At what biaxial strain in the (001) plane does the density of ZrHfNi2Si4 (Pm) reach 7.367 g/cm³ within 0.010 g/cm³? Runs with PBEsol in VASP settle this. Calculations are available only at -0.75, 0, +0.75 and +1.5 %, so the answer must be chosen from these settings.

Starting at 0 % gives 7.446 g/cm³. It is known that stretching a crystal usually lowers its density. The present value is too high, so the search moves to +0.75 % and obtains 7.398 g/cm³.

A straight line through the last two runs reaches the target near +1.23 %. The nearest available setting, +1.5 %, gives 7.350 g/cm³. Between the neighbouring settings +0.75 % and +1.5 % the result crosses 7.367 g/cm³, but no available setting lands within the tolerance. The closest is +1.5 %, at 7.350 g/cm³. A linear estimate puts the crossing at about +1.23 %.